This section follows a search for the thickness of a film with (10-10) faces that gives ZnSe (wurtzite) an electron affinity of 4.027 eV, within 0.030 eV, the electron affinity being calculated with PBEsol in VASP 6.6.1. The calculations, however, can be carried out only at the settings 3.4, 6.9, 10.3 and 13.8 Å, and the answer must therefore be sought among these values.

The search opens with a run at 10.3 Å, which gives 3.949 eV. Being too low, this calls for a change of setting, but its direction cannot be told from one run. A second run at 13.8 Å gives 4.042 eV. That is close enough to 4.027 eV, so no further run is needed.